**A crystal of the required volume per atom among crystals of space group P6_3mc**

Using r2SCAN in VASP 6.6.1, we calculated the volume per atom of one candidate at a time, looking among 12 crystals of space group P6_3mc for a value of 10.44 Å³ within 0.90 Å³. The table below listed the candidates with their mean atomic mass, which was known before the search began.

| candidate | mean atomic mass (u) |
|---|---|
| RuMoCN | 55.8 |
| LiSnN | 46.6 |
| BaPtO3 | 76.1 |
| LuPdGe | 118.0 |
| Al2BN3 | 17.8 |
| Zn2SeS | 60.4 |
| AlGaInSb3 | 96.1 |
| LaAuGe | 136.2 |
| RbCdI3 | 115.7 |
| Si2GeC3 | 27.5 |
| K6ZnSe4 | 56.0 |
| NaSnN | 51.9 |

The choice was guided by earlier results for crystals of space group P6_3mc: among them, a higher mean atomic mass mostly came with a larger volume per atom.

A first run was made for LaAuGe, giving 23.87 Å³. The last value exceeded the target, so BaPtO3, with its lower mean atomic mass of 76.1 u, was calculated next, giving 15.69 Å³. According to a straight line through the two latest points, the target corresponded to a mean atomic mass near 37.5 u. We chose LiSnN, whose mean atomic mass of 46.6 u came closest, and obtained 15.12 Å³. Being too high, the result led to the choice of Si2GeC3, a crystal with a lower mean atomic mass of 27.5 u, which yielded 10.85 Å³. This crystal met the target within the tolerance, and the search ended after four runs.